# Dependence of the volume per atom of BeTe (zinc blende) on biaxial strain in the (111) plane

Target: a volume per atom of 22.584 Å³ for BeTe (zinc blende), to within 0.040 Å³. Variable: biaxial strain in the (111) plane. Calculations: PBEsol, the unnamed code. Calculations are available only at -0.8, 0, +0.8 and +1.6 %.

The first run, at 0 %, gives 22.006 Å³. It is known that stretching a crystal usually gives it more volume. As the value so far is too low, the search continued with +1.6 %. The result was 22.567 Å³. This satisfies the tolerance for the target value 22.584 Å³, and the search ends after two runs.